## Selecting one of the crystals of space group P1 by its minimum optical phonon frequency

Which of 13 crystals of space group P1 has a minimum optical phonon frequency of 23 cm⁻¹, within 5 cm⁻¹? The minimum optical phonon frequency is calculated for one candidate at a time with r2SCAN in the unnamed code. Earlier calculations provide the volume per atom of every candidate. The table shows them.

| candidate | volume per atom (Å³) |
|---|---|
| Na2H6SeSO10 | 11.1 |
| ScGaSiGeO7 | 11.3 |
| Ag2H6SeSO10 | 11.6 |
| Ge3Se4O2 | 23.3 |
| Si2GeN4 | 11.1 |
| AlTlCu2SeS3 | 21.0 |
| ScAlCu2SeS3 | 20.3 |
| Li2ZnGeTe2Se2 | 26.5 |
| ZnAg2GeTe2Se2 | 27.6 |
| Si2GeSnO8 | 15.2 |
| Si9Ge3N16 | 10.9 |
| ZnCu2GeTe2Se2 | 24.4 |
| AlGaCu2SeS3 | 19.2 |

For crystals of space group P1, earlier results link volume per atom and minimum optical phonon frequency. A larger volume per atom usually comes with a lower minimum optical phonon frequency. The next candidate is chosen on this basis. The search starts with Na2H6SeSO10, whose minimum optical phonon frequency is 54 cm⁻¹. The result lies above the target. Next is Si2GeSnO8, with a larger volume per atom of 15.2 Å³. It gives 77 cm⁻¹. The rule of thumb fails for Si2GeSnO8, since the result moved away from the target. More than the volume per atom plays a role. The search goes on. To bring the value down, the search moves to a larger volume per atom and takes Ge3Se4O2 (23.3 Å³), which gives 46 cm⁻¹. This is above the target. A candidate with a larger volume per atom is needed, and ZnAg2GeTe2Se2 (27.6 Å³) is chosen. It gives 25 cm⁻¹. Its value meets the target of 23 cm⁻¹. This is the crystal that was looked for.